Identifying a crystal with a specified band gap among films that contain lithium

We sought the crystal among 15 films that contain lithium whose band gap is 3.870 eV, within 0.100 eV. The band gap was calculated for one candidate at a time with PBEsol in VASP 6.6.1.

Previous calculations give the mean nearest-neighbour distance of all candidates. They are summarised in the table that follows.

| candidate | crystal structure | film | mean nearest-neighbour distance (Å) |
|---|---|---|---|
| Li3AlGa2O6(010) | C2/m | 4.3 Å | 1.88 |
| Li2Te(111) | antifluorite | 14.9 Å | 2.76 |
| Li9BiSb2(001) | Immm | 20.8 Å | 2.78 |
| Li2SnPb(110) | Heusler | 9.9 Å | 2.99 |
| LiCdPtSn(110) | F-43m | 9.2 Å | 2.75 |
| LiGa3(111) | Cu3Au type | 4.6 Å | 2.77 |
| Li5Cd2(110) | – | 11 Å, Cd at the surface | 2.85 |
| CaLi2SiO4(100) | I-42m | 10.1 Å | 1.79 |
| LiPb(110) | CsCl type | 9.9 Å | 3.04 |
| Li2InNi(110) | F-43m | 10.8 Å | 2.57 |
| LiSnSb(100) | Cmc2_1 | 6.4 Å | 2.86 |
| LiScS2(11-20) | P-6m2 | 13.0 Å | 2.46 |
| LiAg2BrCl2(11-20) | P3m1 | 5.8 Å | 2.46 |
| LiMnAs(100) | P4/nmm | 7.6 Å | 2.39 |
| Li2S(110) | antifluorite | 4.0 Å | 2.36 |

The search is guided by a trend seen in earlier results for films that contain lithium. In these, a larger mean nearest-neighbour distance is mostly accompanied by a smaller band gap. The first candidate was Li2InNi(110), with a band gap of 0.000 eV. With the result below the target, we turned to Li3AlGa2O6(010), whose mean nearest-neighbour distance of 1.88 Å is smaller. It yielded 2.069 eV. Since the value was below the target, we chose a crystal with a smaller mean nearest-neighbour distance. The choice was CaLi2SiO4(100), at 1.79 Å, which gave 3.919 eV. It is therefore the crystal that was looked for. The search required three runs.